## Searching sheets that contain selenium for a given electron affinity

Which of these 10 sheets that contain selenium reaches an electron affinity of 5.455 eV, to within 0.050 eV? Candidates were calculated one by one, LDA in CP2K 2026.2. Before these calculations, all crystal structures were relaxed with PBE+D3(BJ). Each candidate already has a calculated band gap from earlier work. These are the values:

| candidate | form | band gap (eV) |
|---|---|---|
| Sb2Se3 | single layer | 0.744 |
| Sc4Te3Se3 | 2 layers | 0.413 |
| BiSbTe2Se | 3 layers | 0.306 |
| ZrSe2 | 2 layers | 0.202 |
| GaSe | single layer | 1.869 |
| MoSe2 | single layer | 1.582 |
| GaSbTeSe2 | 2 layers | 0.236 |
| Ga3SeS2 | 3 layers | 1.272 |
| ZnCd3Se4 | 2 layers | 1.289 |
| As2Se3 | 4 layers | 0.586 |

Earlier results for sheets that contain selenium show that those with a larger band gap mostly have a smaller electron affinity. That guides the choice here. The first run, for As2Se3, gives 4.540 eV. Too low, so next a crystal with a smaller band gap: ZrSe2 (0.202 eV), which gives 5.473 eV. This crystal meets the target within the tolerance. Total: two runs.